Which of 15 crystals of space group I-4m2 that contain nitrogen has an effective hole mass of 0.245 mₑ, within 0.020 mₑ? The search answers this by calculating one candidate at a time with PBE in VASP.

For each candidate, the minimum direct gap is already known from previous calculations. The table collects these values.

| candidate | minimum direct gap (eV) |
|---|---|
| Sc2AlInN4 | 1.57 |
| ScAl2Ga4InN8 | 1.69 |
| AlB2PN2 | 1.25 |
| AlIn2N3 | 0.41 |
| Al2GaP2N | 0.37 |
| La3Ti2N3O4 | 1.04 |
| Sc2InBN4 | 0.68 |
| YAlGa2N4 | 0.38 |
| Sc2GaInN4 | 1.63 |
| AlGa4N5 | 1.94 |
| Y2GaInN4 | 1.54 |
| Y2ScInN4 | 0.83 |
| La3Si2N3O4 | 1.88 |
| Y2AlInN4 | 1.75 |
| YSc2AlN4 | 0.45 |

For crystals of space group I-4m2 that contain nitrogen, earlier results link minimum direct gap and effective hole mass. A higher value of one mostly comes with a higher value of the other. The choice of candidates follows this. A first calculation for Sc2InBN4 yields an effective hole mass of 0.518 mₑ. The value is above the target. The next candidate should have a smaller minimum direct gap. Al2GaP2N has 0.37 eV, and it gives 0.252 mₑ. This is within the tolerance. This crystal is the one sought.